At which shear strain between [11-20] and [1-100] does the band gap of SnS2 (CdI2 type) reach 2.175 eV, within 0.010 eV? Calculations with HSE06+D3(BJ) in VASP 6.6.1 answer this. All calculations start from structures that had been relaxed with r2SCAN+D3(BJ). Runs can only be done at 0, +1.5, +3 and +4.5 %. Nothing in between is available.

The search begins at 0 %, with a result of 2.338 eV. With the first run at an extreme setting giving too high a value, there was only one way to go, and +1.5 % was run next, giving 2.259 eV. From a linear estimate through the last two points, the target lies near +3.1 %. The closest available setting, +3 %, yields 2.179 eV. This meets the tolerance, which ends the search after three runs.